### Finding the pressure that gives SbTe3 (R3m) the wanted lattice parameter c

At what pressure does SbTe3 (R3m) reach a lattice parameter c of 24.8667 Å, within 0.0200 Å? To find out, I run calculations with PBE+D3 in CP2K 2026.2. The calculations can be set up at 0, 2, 4 and 8 GPa, and at no other settings.

At 0 GPa the result is 24.4722 Å. The starting point was the extreme setting, and the value it produced was too low. Because no setting lies further out, the remaining candidates are all on one side. Running 2 GPa gives 24.4851 Å. The last step went the right way but not far enough, so the next run is at 4 GPa. It gives 24.5514 Å. Closer, but not there yet. I continue to 8 GPa and get 24.8632 Å. This meets the target of 24.8667 Å within the tolerance, which ends the search.